This search looks for the pressure at which the mean nearest-neighbour distance of CoCu2Ag3 (P4mm) comes to 2.613 Å, within 0.001 Å, using PBE in VASP. We can run calculations only at 0, 1.5, 3 and 4.5 GPa.

The search begins at 0 GPa, with a result of 2.632 Å.

The value so far is too high. Since pressure usually brings the atoms closer together, the search moves to 3 GPa, which gives 2.613 Å. That is within the tolerance, which ends the search after two runs.